## A scan over the strain along [010] under uniaxial stress to reach a wanted mean nearest-neighbour distance for TiNb3O8 (Cmmm)

The question here is at which strain along [010] under uniaxial stress the mean nearest-neighbour distance of TiNb3O8 (Cmmm) reaches 2.0029 Å, within 0.0010 Å. We answer it with MACE-MPA-0 calculations in MACE. Runs can be done at -4.5, -3, -1.5 and 0 %, but not at any setting in between or beyond.

The search begins at 0 %, with a result of 2.0142 Å. Physics helps here: stretching a crystal usually moves its atoms apart. As the current value is too high, we move to -3 %. The result is 1.9929 Å. A linear estimate from the last two runs points to about -1.6 %. We use -1.5 %, the nearest setting we can run, and obtain 2.0025 Å. This result is close enough, so no further runs are needed.

The following table gathers the runs above, listed in the sequence in which they were performed.

| strain (%) | mean nearest-neighbour distance (Å) |
|---|---|
| 0 | 2.0142 |
| -3 | 1.9929 |
| -1.5 | 2.0025 |